# The pressure at which ScInN2 (I4_1/amd) attains a prescribed volume per atom

This section determines, by calculation with SevenNet-0+D3(BJ) in SevenNet 0.13.0, the pressure that gives ScInN2 (I4_1/amd) a volume per atom of 11.96 Å³ to within 0.04 Å³. At settings other than 0, 5, 10 and 15 GPa, no runs could be done.

At 10 GPa, the first calculation yields 11.39 Å³. The current result is too low, and pressure lowers the volume per atom. This fixes the side on which the next setting is chosen. At 5 GPa the calculation gives 11.68 Å³. A straight line through the last two runs reaches the target at about 0.2 GPa. The nearest available setting is 0 GPa, which gives 11.99 Å³. The result 11.99 Å³ at 0 GPa lies within the tolerance. The search ends after three runs.